This section looks for a crystal among 14 crystals that contain niobium whose volume per atom is 11.4 Å³, give or take 0.3 Å³. Candidates are calculated one by one with MACE-MPA-0 in MACE. Below we list the mean atomic mass, which is already available for all candidates.

\begin{tabular}{lrr}
\hline
candidate & structure & mean atomic mass (u) \\
\hline
TaNbC & P-3m1 & 95 \\
YScTaNbO8 & P2 & 45 \\
TaNb3O8 & Pmmm & 49 \\
NbMo7 & Im-3m & 96 \\
YNbN2 & P6\_3/mmc & 52 \\
Nb2C & Pnma & 66 \\
ZrNbO4 & Pmc2\_1 & 41 \\
Sr3HfTaNbO9 & Amm2 & 57 \\
TaNbAl2O8 & P2 & 38 \\
Ta2NbC3 & I4/mmm & 82 \\
Nb2CrCN2 & P-3m1 & 46 \\
NbAg3 & Cu3Au type & 104 \\
Nb2Se5 & I4/mmm & 83 \\
TaNb2Co8Mo & P-4m2 & 78 \\
\hline
\end{tabular}

The choice is guided by earlier results for crystals that contain niobium: those whose mean atomic mass is higher mostly have a volume per atom that is larger.

The search opens with Nb2Se5, and its volume per atom is 40.6 Å³. With the result above the target, we try TaNbAl2O8, whose mean atomic mass of 38 u is lower. Its result is 10.4 Å³. From a linear estimate based on the last two results, the target lies at a mean atomic mass of about 39 u. Among those left, ZrNbO4 is nearest (41 u) and gives 11.7 Å³. It therefore matches the target of 11.4 Å³, and the search is complete.